# Finding the thickness of a film with (0001) faces that gives Ga2O3 (R-3c) a chosen mean nearest-neighbour distance

At what thickness of a film with (0001) faces does the mean nearest-neighbour distance of Ga2O3 (R-3c) come to 1.9037 Å, within 0.0010 Å? I answered this with MACE-MPA-0 calculations in MACE. Only a fixed set of settings was available for the calculations, namely 6.7, 9, 11.2 and 13.4 Å, so the answer has to be one of these.

At 9 Å, the first calculation gives 1.8941 Å.

This is too low, and one run does not show which way to go, so a second run was made at 11.2 Å. It gives 1.9034 Å.

The result at 11.2 Å, 1.9034 Å, meets the target of 1.9037 Å, and the search was complete after two runs.